Search over share of Se replaced by S for a given lattice parameter c of Bi2TeSe2 (R-3m)

This search varies the share of Se replaced by S for Bi2TeSe2 (R-3m). The target lattice parameter c is 10.2121 Å, within 0.0100 Å. Each run is a calculation with r2SCAN+D3(BJ) in the unnamed code. The available settings are 0, 25, 50, 75 and 100 %. No other setting can be run.

Run 1 is at 50 %. It gives 10.0774 Å.
This is too low. The direction is not yet known, so a second run is made at 100 %. It gives 9.9457 Å.
This moved away from the target. Going the other way, to 25 %, gives 10.1756 Å.
The last step went the right way, but not far enough. The next run is at 0 %. It gives 10.2415 Å.
Between 0 % and 25 % there is no further setting. The target 10.2121 Å lies between their results. Neither is within the tolerance. We report 0 % as the closest, with 10.2415 Å. A straight line through the two results gives about 11 %.

The runs are collected in the table below. The order is that of execution.

<table>
<tr><th>share replaced (%)</th><th>c (Å)</th></tr>
<tr><td>50</td><td>10.0774</td></tr>
<tr><td>100</td><td>9.9457</td></tr>
<tr><td>25</td><td>10.1756</td></tr>
<tr><td>0</td><td>10.2415</td></tr>
</table>